Question: at which biaxial strain in the (001) plane does the mean nearest-neighbour distance of VAg3O4 (C2/c) reach 1.8995 Å, within 0.0006 Å? Answered by calculations with PET-OMAD-S in UPET. Available settings for the runs: 0, +1, +2 and +3 %. No other values can be run.

At 0 % the first run gives 1.9028 Å.

The starting setting was the end of the available range, and its value was too high. The search can move in one direction only. Next: +2 %, giving 1.8951 Å.

A straight line through the last two runs reaches the target at about +0.9 %. Nearest available setting +1 %: 1.8994 Å.

The target was 1.8995 Å, and this result is within tolerance. Done.